# Value of biaxial strain in the (001) plane giving a required minimum direct gap for MgScS2I (I-4m2)

For MgScS2I (I-4m2), the biaxial strain in the (001) plane is varied until the minimum direct gap is 2.550 eV within 0.007 eV. All runs use r2SCAN in VASP. Calculations can be run at -1.5, -0.75, 0, +0.75 and +1.5 % only.

The search starts at 0 %, with a result of 2.518 eV. Too low, with no direction known from one run. A second run at +1.5 % yields 2.450 eV. A straight line through the last two runs reaches the target at about -0.71 %. The nearest available setting, -0.75 %, gives 2.548 eV. This is within the tolerance. The search is complete after three runs.